For Na4MgAu (I422), we look for the biaxial strain in the (110) plane at which the volume per atom equals 29.857 Å³ to within 0.090 Å³. Each run uses PBE in CP2K. We can run the calculation at -1.5, 0, +1.5 and +3 %, but not at any other setting.

The first run, at +3 %, gives 30.460 Å³. So far the result is too high. It is known that stretching a crystal usually gives it more volume. This points to 0 % as the next setting, which yields 29.209 Å³.

From the last two runs, a linear estimate gives +1.6 %. At +1.5 %, the closest available setting, the result is 29.819 Å³. The result is close enough to 29.857 Å³, and no further runs are needed.